**Target density of TaS2 (CdI2 type) and the corresponding pressure**

This memo sets out a search for the pressure giving TaS2 (CdI2 type) a density of 8.22 g/cm³ within 0.04 g/cm³, using PBE+D3(BJ) calculations in VASP. For this study, calculations are possible at 0, 2, 4 and 8 GPa and at no other setting.

At 0 GPa the result is 7.34 g/cm³. It is known that pressure raises the density. As the present value is too low, the next run uses 2 GPa, which returns 7.62 g/cm³. A straight line through the last two runs suggests 6.3 GPa. The nearest setting that can be used is 8 GPa, giving 8.21 g/cm³. The result is within tolerance of the target of 8.22 g/cm³, and the search closes here.